The target is a change in volume per atom of -7.67 % for MgSnN2 (R3m), with a tolerance of 0.30 %, and the setting to be varied is the pressure. The calculations are done with PBE in SIESTA 5.4.2. For this question, the available settings are 2.5, 5, 7.5 and 10 GPa. Runs at any setting in between cannot be made.

Starting at 2.5 GPa, the calculation returns -2.21 %. The search began at one of the two extreme settings, and the value obtained there was too high. This leaves only the settings on a single side as options, and 7.5 GPa was run next. It gave -5.98 %. By a linear estimate from the two most recent runs, the target lies at about 9.7 GPa. The calculation at the nearest available setting, 10 GPa, gives -7.59 %. This result lies close enough to the target, so no further runs are needed.